Selecting one of the crystals of two elements by its minimum direct gap

Target: a minimum direct gap of 0.682 eV, within 0.100 eV. Candidates: 11 crystals of two elements. Each is calculated with rVV10 in the unnamed plane-wave code, one at a time. Earlier calculations provide the mean nearest-neighbour distance for all candidates. They are listed here.

| candidate | structure | mean nearest-neighbour distance (Å) |
|---|---|---|
| CCl4 | C2/c | 1.7909 |
| GeTe | Pnma | 2.8933 |
| ZnCl2 | R-3m | 2.4974 |
| CI4 | C2/c | 2.2124 |
| ZrSe2 | P2_1/c | 2.6961 |
| C11F7 | C2/m | 1.3417 |
| GeS2 | P4_2/nmc | 2.2789 |
| SnS2 | Ibam | 2.4618 |
| BAs | zinc blende | 2.0933 |
| WO2 | R3m | 2.0662 |
| Se2C | Pbcn | 1.7140 |

Among crystals of two elements, earlier results link a larger mean nearest-neighbour distance to a smaller minimum direct gap in most cases. We use this to choose. The search begins with Se2C. The calculated minimum direct gap is 1.829 eV. The value is above the target, so we pick a larger mean nearest-neighbour distance. BAs has 2.0933 Å and gives 3.292 eV. This goes against the rule of thumb: BAs moved the value away from the target. So the mean nearest-neighbour distance alone does not decide it. We continue. To bring the value down, a crystal with a larger mean nearest-neighbour distance is chosen. This is ZrSe2 (2.6961 Å), which gives 0.746 eV. This crystal matches the target. No further candidates are needed.